**Finding the biaxial strain in the (0001) plane that gives MgSiO3 (R-3) its wanted minimum direct gap**

We ask at which biaxial strain in the (0001) plane the minimum direct gap of MgSiO3 (R-3) reaches 8.45 eV, within 0.07 eV, and answer this with calculations using HSE06+D3(BJ)-ATM in the unnamed code. All calculations start from structures that PBEsol had already relaxed. Only the settings -1.5, 0, +1.5 and +3 % enter the calculations, so the answer must come from among them.

Starting at +3 %, we find 7.12 eV. The initial run, at the extreme setting, undershoots. Since nothing lies further out, the search continues inward with 0 %, which returns 8.12 eV. The two most recent runs define a straight line that meets the target at about -1.0 %. The run at -1.5 %, the nearest available setting, gives 8.45 eV. This meets the target of 8.45 eV within the tolerance, so no further runs are needed.